**Adjusting pressure to reach a chosen volume per atom in Sr2H2BrCl (P4mm)**

I wanted to find the pressure at which the volume per atom of Sr2H2BrCl (P4mm) reaches 18.3 Å³, within 0.2 Å³, using PET-OMAD-S calculations in UPET. The available settings are limited to 0, 4, 8, 12 and 16 GPa, and I have no runs at any other value.

Starting point: 0 GPa, result 19.9 Å³. The last value was too high. Because pressure lowers the volume per atom, I chose 4 GPa for the next run, and it gave 18.2 Å³. The result lies within the tolerance of the target, so no further runs are needed. By interpolation between the runs, the value would equal 18.3 Å³ at about 3.76 GPa.